## Identification of a crystal with the required volume per atom among crystals of space group P6_122

From 8 crystals of space group P6_122, a crystal with a volume per atom of 18.9 Å³, within 0.3 Å³, is to be found. Candidates are calculated singly with PBE in the unnamed plane-wave code.

The following table gives the mean atomic mass of each candidate, known in advance.

| candidate | mean atomic mass (u) |
|---|---|
| Ge | 72.63 |
| Pd | 106.42 |
| Sn | 118.71 |
| ZnO | 40.69 |
| BP | 20.89 |
| Si | 28.09 |
| C | 12.01 |
| P | 30.97 |

For crystals of space group P6_122, earlier calculations indicate that the volume per atom is mostly larger where the mean atomic mass is higher. Candidates are selected with this in mind.

For C, the first candidate, the volume per atom comes out as 6.2 Å³. Since the value is too low, Ge is calculated next for its higher mean atomic mass of 72.63 u. The result is 23.5 Å³. Too high. A lower mean atomic mass is chosen next, that of ZnO (40.69 u), which yields 19.0 Å³. This crystal is therefore the one that was sought, and the search ends.